Calculations with PBEsol in SIESTA are used to determine the strain along [001] under uniaxial stress at which CsPbF3 (cubic perovskite) has a mean nearest-neighbour distance of 2.6094 Å, within 0.0002 Å. Calculations are available only at -1, -0.5, 0, +0.5 and +1 %, so the question can be answered only for these settings.

For the first run, at 0 %, the value obtained is 2.6082 Å.

As the result is too low and stretching a crystal usually moves its atoms apart, the search moves to +1 %. That run gives 2.6094 Å.

In total two runs were needed, as this result falls within the tolerance.